We determine the shear strain between [0001] and [11-20] for which the mean nearest-neighbour distance of Li3Ga2 (R-3m) comes to 2.6274 Å, within 0.0020 Å, by a sequence of calculations with MACE-MPA-0 in MACE 0.3.16. At settings other than 0, +1.8, +3.6 and +5.4 %, no runs could be done.

At 0 %, the first calculation yields 2.6728 Å.

The value from the first run is too high, and that run used the extreme setting. Accordingly, the search continues on the one remaining side with +1.8 %, which gives 2.6573 Å.

A straight line fitted through the two latest points meets the target near +5.3 %. The closest setting available, +5.4 %, yields 2.6275 Å.

The deviation from the target is now within the tolerance, and the search is concluded.